For Th2BrN2Cl (P2_1/m), we look for the biaxial strain in the (001) plane giving an in-plane stress of 2.063 GPa, accepting results within 0.400 GPa. The calculations use r2SCAN in the unnamed code. The workflow supports runs at the following settings only: -3, -1.5, +1.5 and +3 %.

The first run, at -1.5 %, gives -2.093 GPa.

At this point the result is too low. It is known that more stretching needs more tensile stress, so the search moves to +3 %, obtaining 3.377 GPa.

A linear estimate from the last two results puts the target at roughly +1.9 %, so the next run is at +1.5 %. It gives 1.826 GPa.

That is within the tolerance of the target value, and no further runs are needed.